**Distance to the site's neighbours of NiSi (P2_13) as a function of share of Si replaced by Bi**

The aim is to find the share of Si replaced by Bi at which the distance to the site's neighbours of NiSi (P2_13) reaches 2.69 Å, within 0.01 Å. Calculations with MACE-MPA-0 in MACE are used to answer this. Calculations are available only at 0, 6.25, 12.5 and 25 %, so the question can be answered only for these settings.

At 25 %, the initial calculation yields 2.77 Å. Because the opening run at the extreme end of the range already produced a value above the target, the search could move in one direction only. At 12.5 % the result was 2.73 Å. Although the last step went the right way, it fell short, so the next run is made further on at 0 %. It yields 2.40 Å. Between 0 % and 12.5 % the value passes the target, so the calculation continues at 6.25 %, giving 2.66 Å. The target 2.69 Å falls between the results for 6.25 % and 12.5 %, which are adjacent settings. Both miss the tolerance. Closest: 6.25 %, at 2.66 Å. A straight line between the two results crosses the target near 8.9 %.

All calculations made in the course of the search appear in the following table, in chronological order.

```
share replaced (%)  mean distance to neighbours (Å)
25                                             2.77
12.5                                           2.73
0                                              2.40
6.25                                           2.66
```